For Al4TeSe2S (single layer), we search for the strain along the line at right angles to a shortest lattice vector under uniaxial stress that brings the minimum optical phonon frequency to 42.08 cm⁻¹ within 0.70 cm⁻¹. Each run is a PET-OMAD-S+D3(BJ) calculation in UPET. Only the settings 0, +1, +2 and +4 % can be computed, and the search is restricted to these values.

The first run, at +4 %, gives 52.11 cm⁻¹.

Because the first run already sat at the end of the range and came out too high, every remaining setting lies on one side of it. We therefore continued with +1 % and obtained 42.40 cm⁻¹.

The result lies within the tolerance, which completes the search after two runs.